The question is at which pressure the minimum optical phonon frequency of MoS2 (P6_3/mmc) reaches 49.3 cm⁻¹, within 1.0 cm⁻¹. Calculations with PBE+D3(BJ) in VASP 6.6.1 answer it. Only the settings 0, 2, 4 and 8 GPa are available for runs.

A first run at 0 GPa gives 37.0 cm⁻¹. Step one took the extreme setting. The value came out too low. This leaves settings on a single side. 4 GPa is chosen next. The result is 50.0 cm⁻¹. This matches the target of 49.3 cm⁻¹ closely enough. The search ends.